This part of the data set asks at which pressure the volume per atom of GaSb (I-4m2) reaches 22.86 Å³, within 0.03 Å³. The answer comes from calculations with r2SCAN in VASP 6.6.1. The settings covered by the runs are 0, 0.5, 1 and 1.5 GPa. No other settings can be checked with this data.

A first run is made at 0 GPa. It gives 23.41 Å³. At this point the value is too high. The search continues on the side given by the fact that pressure lowers the volume per atom, which leads to 0.5 GPa and a result of 23.22 Å³. Drawing a straight line through the last two results puts the target near 1.45 GPa. The closest setting that can be used is 1.5 GPa, and it gives 22.86 Å³. This is within the tolerance, and the search ends after three runs.